For NbVC (P3m1), the share of Nb replaced by W is sought at which the mean nearest-neighbour distance comes to 2.0566 Å, within 0.0010 Å. Each run is a calculation with r2SCAN in VASP. The set of settings at which calculations were possible is limited to 0, 33.3, 66.7 and 100 %.

The search begins at 33.3 %, where the value obtained is 2.0741 Å.

As the value is too high and the direction of change is not yet known, a further calculation is performed at 66.7 %. It gives 2.0598 Å.

The last step moved the value in the right direction but not far enough, so the next calculation goes further, to 100 %. It gives 2.0569 Å.

The target is thus reached within the tolerance, and the search ends here.